## Finding a target minimum direct gap among crystals that contain indium

We are looking for a crystal among 13 crystals that contain indium whose minimum direct gap is 0.99 eV, give or take 0.05 eV. Each candidate is calculated separately with AM05 in Quantum ESPRESSO 7.5. We did not relax the structures with the same method. They had already been relaxed with PBE. Each candidate comes with a known mean atomic mass, listed below.

```
candidate   structure  mean atomic mass (u)
Sc2InN3          Immm                  41.1
Ga2InN3          P3m1                  49.4
LuScIn2O6       P-3m1                  54.6
ScIn3O6         P-3m1                  48.5
Y2AlInN4        I-4m2                  47.0
Cs2InCuBr6     I4/mmm                  92.4
Sc2AlInN4        C2/m                  36.0
ScGaIn2O6          R3                  44.0
Al2InAs2P        Imm2                  58.3
ScAlIn2O6          R3                  39.8
Y2GaInN4        I-4m2                  52.3
Cs2InAuBr6     I4/mmm                 105.7
Sc2GaInN4        Pmm2                  41.3
```

For crystals that contain indium, earlier results suggest that the mean atomic mass and the minimum direct gap move in opposite directions: a higher mean atomic mass mostly means a smaller minimum direct gap. The choice of candidate follows this rule.

Our first candidate, Y2GaInN4, gives a minimum direct gap of 1.51 eV.

That is too high, so we move to a crystal with a higher mean atomic mass: Al2InAs2P, at 58.3 u. It gives 1.05 eV.

Too high. We pick Cs2InCuBr6, whose mean atomic mass is higher at 92.4 u, and obtain 1.00 eV.

This crystal meets the target of 0.99 eV within the tolerance, so we stop after three runs.